We now ask which of 11 crystals of three elements has a density of 3.7 g/cm³, within 0.1 g/cm³, calculating the density for one candidate at a time with r2SCAN in VASP 6.6.1.

For each candidate the mean atomic mass is already known, as the following table shows.

```
candidate  structure  mean atomic mass (u)
ZnPbS2        I4/mcm                    84
AlBAs2         P-3m1                    47
Na3InF6       P2_1/c                    30
Zr3Sn3N8          R3                    53
Be7HgTe8          Pm                    80
CdHg4S5         Imm2                   108
TaVSe5          Cmmm                    90
Nb4AsP3         Pmm2                    67
ZnCdTe2         R-3m                   108
BaCdF4          R-3m                    54
Ga3P2N          Imm2                    48
```

For crystals of three elements, earlier results suggest that the mean atomic mass and the density tend to rise together: a higher mean atomic mass mostly comes with a higher density. This helps us choose among the candidates.

Our first choice is Nb4AsP3, for which we obtain 6.9 g/cm³. Since the result is too high, Na3InF6 comes next. Its mean atomic mass of 30 u is lower. The calculation gives 3.7 g/cm³. The result lies close enough to the target of 3.7 g/cm³, and this crystal is therefore the one sought.